For 12 crystals that contain silicon, the density is computed candidate by candidate with CHGNet 0.3.0 in the chgnet package until one reaches 4.8 g/cm³ within 0.2 g/cm³.

Prior values of mean atomic mass for every candidate are given in the table below.

\begin{tabular}{lrr}
\hline
candidate & structure & mean atomic mass (u) \\
\hline
Si15Ge & P3m1 & 30.9 \\
Si3Ge2Sn & P3m1 & 58.0 \\
SiGe2SnO8 & P-1 & 35.0 \\
InSi & I-4m2 & 71.5 \\
Si2GeSnO8 & Immm & 31.3 \\
LiSiNO & Pca2\_1 & 16.3 \\
Zr3Mn8Si & P3m1 & 61.8 \\
TiSiO4 & F-43m & 23.3 \\
ZrSi2 & Fddd & 49.1 \\
Si6Sn & R3m & 41.0 \\
SiGeO4 & I4\_1/amd & 27.5 \\
Ni2PdPtSi4 & Pm & 66.4 \\
\hline
\end{tabular}

Among crystals that contain silicon, previous calculations indicate that those with a higher mean atomic mass mostly have a higher density, which is used to select the next candidate. The first candidate, Zr3Mn8Si, gives a density of 7.5 g/cm³. Since the result is too high, the next candidate has a lower mean atomic mass. SiGe2SnO8, with 35.0 u, gives 5.9 g/cm³. From a linear fit to the last two results, the target corresponds to a mean atomic mass near 16.6 u. LiSiNO, at 16.3 u, is calculated next: 2.7 g/cm³. Linear estimate: mean atomic mass of about 28.6 u. Among the remaining candidates, SiGeO4 (27.5 u) is nearest and yields 4.8 g/cm³. This crystal meets the criterion. The search ends after four runs.